A search among point defects in crystals that contain gold for a given change in volume per atom

The question is which of 10 point defects in crystals that contain gold has a change in volume per atom of -0.585 %, within 0.100 %. The change in volume per atom is calculated with HISS in the unnamed plane-wave code, one candidate at a time. The table below lists the distance to the site's neighbours of every candidate, taken from earlier calculations.

```
candidate   crystal structure                      defect  mean distance to neighbours (Å)
Cu3Au              Cu3Au type  Pt-doped, cell of 32 atoms                            2.634
AuSn                NiAs type  Ru-doped, cell of 32 atoms                            2.719
CaAl8Au4Si               P4mm  Pt-doped, cell of 28 atoms                            2.496
AgAu3                  I4/mmm  Li-doped, cell of 32 atoms                            2.884
Au5Sn                     R32  Na-doped, cell of 24 atoms                            2.947
Zn5Au                   P-62m                    3.33% Al                            2.762
Au2PdSn3                 R-3c                    16.7% Ga                            2.689
K2AuBr4                P4/mmm  Rb-doped, cell of 28 atoms                            3.507
Ta3Au                   Pm-3n   W-doped, cell of 32 atoms                            2.999
Ti3Au                   Pm-3n  Ta-doped, cell of 32 atoms                            2.956
```

Among point defects in crystals that contain gold, a larger distance to the site's neighbours has mostly come with a larger change in volume per atom in earlier results, which guides the selection. For Na-doped Au5Sn, the first candidate, the change in volume per atom comes out as -0.423 %. Too high. Moving to a smaller distance to the site's neighbours, the next candidate is Li-doped AgAu3 (2.884 Å), which gives -0.591 %. The result for Li-doped AgAu3, -0.591 %, lies within the tolerance, and the search ends after two runs.